**Target minimum direct gap of Ge2SeS (Pmn2_1): scan over biaxial strain in the (010) plane**

The question was at which biaxial strain in the (010) plane the minimum direct gap of Ge2SeS (Pmn2_1) would come to 1.71 eV, with a tolerance of 0.01 eV. Calculations with HSE06@PBE in GPAW were used to answer it. All structures used here had first been relaxed with rev-vdW-DF2. Runs were limited to -1.2, 0, +1.2 and +2.4 %, and the answer was sought among these settings only.

Starting at 0 %, the calculation returned 1.69 eV. The value was below the target. Since a single run gave no direction, we tried +2.4 % next, which gave 1.74 eV. From the last two runs, a linear estimate placed the target near +1.0 %. We used the closest available setting, +1.2 %, and obtained 1.71 eV. With this result inside the tolerance, the search was complete after three runs.